This part records a search among 12 point defects in crystals that contain vanadium for a substitution energy of 2.61 eV, within 0.20 eV. Each candidate was calculated on its own with HSE06 in the unnamed code. Each candidate's distance to the site's neighbours is known from earlier calculations and is given in the following table.

```
candidate  crystal structure                      defect  mean distance to neighbours (Å)
V3Ni                   Pm-3n  Ti-doped, cell of 32 atoms                           2.7137
V3Pt                   Pm-3n  Mo-doped, cell of 32 atoms                           2.7894
V3Co                   Pm-3n   W-doped, cell of 32 atoms                           2.6944
VRh                   P4/mmm  Mn-doped, cell of 32 atoms                           2.5722
V5S4                    I4/m  Sn-doped, cell of 27 atoms                           2.6320
VB2                   P6/mmm  Cr-doped, cell of 24 atoms                           2.2662
CaV2O5                  Pmmn   N-doped, cell of 32 atoms                           1.5685
LuVO4               I4_1/amd   P-doped, cell of 36 atoms                           2.1046
VIr3              Cu3Au type  Pt-doped, cell of 32 atoms                           2.7004
ScV2AgO7                  C2   W-doped, cell of 33 atoms                           1.7885
V3Sn                   Pm-3n  Ti-doped, cell of 32 atoms                           2.8928
BiVO4               I4_1/amd   S-doped, cell of 36 atoms                           2.1288
```

For point defects in crystals that contain vanadium, the earlier data suggest a pattern: the distance to the site's neighbours and the substitution energy mostly move in opposite directions. So when I needed a lower substitution energy, I looked at candidates with a larger distance to the site's neighbours. I started with S-doped BiVO4, whose substitution energy came out as 2.94 eV. Since the result was too high, the next candidate needed a larger distance to the site's neighbours. I chose Cr-doped VB2, with 2.2662 Å, and got 2.56 eV. With this result within the tolerance, the search is over after two runs, and this is the crystal I was after.